# Finding the share of I replaced by Te at which CdHgI4 (P-4m2) reaches a target maximum gap near the Fermi level

To find the share of I replaced by Te that gives CdHgI4 (P-4m2) a maximum gap near the Fermi level of 0.593 eV (within 0.040 eV), I ran a series of PBE+D3(BJ) calculations in Quantum ESPRESSO 7.5. The set of settings is fixed at 0, 6.25, 12.5 and 25 %, and runs outside that set are not possible.

I started at 0 %, which gives 1.429 eV. At an end of the range, the first value was too high. There is nothing further out to try, so the search steps inward to 6.25 %, where the value is 1.057 eV.

Fitting a straight line to the last two runs gives roughly 14.0 %. Taking the nearest available setting, 12.5 %, the result is 0.689 eV. The direction was right, but the step was too short. At 25 % the result is 0.581 eV. That falls within the tolerance around the target, which ends the search.